### Using strain along [0001] under uniaxial stress to adjust the minimum direct gap of AlGa5N6 (R3)

The question is this. At which strain along [0001] under uniaxial stress does the minimum direct gap of AlGa5N6 (R3) reach 3.175 eV, within 0.010 eV? We answer it with calculations using HSE06@PBE in GPAW. Before these calculations, each structure had been relaxed with PBE. Only a fixed set of settings can be run: -1.6, -0.8, 0, +0.8 and +1.6 %.

We start at 0 %. The result is 3.333 eV. Too high. Since one run gives no direction, the next run is at −0.8 %, and it yields 3.367 eV.

The last step went the wrong way. The next run is on the other side, at +0.8 %, and gives 3.255 eV. From the last two points, a straight line predicts the target at roughly +1.94 %. At +1.6 %, the nearest available setting, we get 3.175 eV. This meets the target of 3.175 eV within the tolerance. The search took four runs.